Among 9 crystals that contain selenium, one with a minimum direct gap of 2.22 eV is sought, within 0.06 eV. The minimum direct gap comes from PBE+D3(BJ) runs in SIESTA, one candidate after the other. Structures had been relaxed with PBEsol before these calculations. The mean atomic mass of each candidate is already known:

| candidate | structure | mean atomic mass (u) |
|---|---|---|
| Bi2SeO2 | I4/mmm | 106 |
| MgZnSeS | R3m | 50 |
| Zn5Se2S3 | R3m | 58 |
| BaSeS3 | P2_1/m | 62 |
| CdSe | wurtzite | 96 |
| Ga5CuSe8 | P-42m | 75 |
| KNaSe | half-Heusler | 47 |
| La4Cu2AgAuSe8 | P2 | 101 |
| SrSe2C2N2 | C2/c | 43 |

Earlier results for crystals that contain selenium suggest that a higher mean atomic mass usually comes with a smaller minimum direct gap. The search uses this.

The search starts with La4Cu2AgAuSe8, which gives 1.01 eV.

Since the value is too low, BaSeS3 is tried next for its lower mean atomic mass of 62 u. It gives 0.84 eV.

The result of BaSeS3 is further from the target, not closer. So more than the mean atomic mass is at work. The search goes on. Since the value is too low, KNaSe is tried next for its lower mean atomic mass of 47 u. It gives 2.23 eV.

That matches 2.22 eV within the tolerance. The search stops after three runs.